# Selecting among crystals that contain mercury by formation energy

Which of 14 crystals that contain mercury has a formation energy of −0.84 eV/atom, within 0.02 eV/atom? To answer this, the candidates are calculated one at a time with LDA in CP2K 2026.2.

Earlier calculations give the mean nearest-neighbour distance for every candidate. They are listed below.

| candidate | structure | mean nearest-neighbour distance (Å) |
|---|---|---|
| ZnCdHgTe3 | Imm2 | 2.710 |
| HgF | I4/mmm | 2.157 |
| Ga2HgTe4 | I-4 | 2.646 |
| HgPb5TeSe5 | P3m1 | 2.887 |
| ZnHgSeS | P3m1 | 2.424 |
| HgCdSe2 | P-4m2 | 2.621 |
| MgZnHgS3 | P3m1 | 2.380 |
| Zn4HgSe2S3 | R3m | 2.350 |
| LaCdHg2 | Heusler | 3.136 |
| Cd3HgSe4 | R3m | 2.618 |
| Cd2HgSeS2 | P3m1 | 2.532 |
| HgSnSb2Te5 | P3m1 | 3.025 |
| Cd3HgTe2Se2 | P3m1 | 2.668 |
| Cd5HgTe4Se2 | P3m1 | 2.705 |

Earlier work on crystals that contain mercury gives a rule. A larger mean nearest-neighbour distance mostly means a higher formation energy. The search follows this rule.

The first calculation is for LaCdHg2. Its formation energy is −0.56 eV/atom. The value is too high. So the search moves to a smaller mean nearest-neighbour distance. The next candidate is HgPb5TeSe5 (2.887 Å), which gives −0.27 eV/atom. Against the rule of thumb, HgPb5TeSe5 moved the result away from the target. So the mean nearest-neighbour distance is only a rough guide. The search goes on. To bring the value down, the search moves to a smaller mean nearest-neighbour distance. With 2.380 Å, MgZnHgS3 is chosen, and it gives −0.85 eV/atom. This is the crystal that was looked for. The search ends here.